## Finding the pressure that gives Si3Sn2Pb2C3 (R3m) a chosen density

For Si3Sn2Pb2C3 (R3m), the density should reach 7.2 g/cm³, within 0.1 g/cm³. The task is to find the pressure at which this happens. Each run is an LDA calculation in the unnamed code. We were limited to runs at 0, 4, 8, 12 and 16 GPa.

The search begins at 4 GPa. Here the result is 7.6 g/cm³. So far the result is too high. Since pressure raises the density, the next setting should be 0 GPa. The run with 0 GPa gives 7.2 g/cm³. This value is close enough to 7.2 g/cm³. No further runs are needed.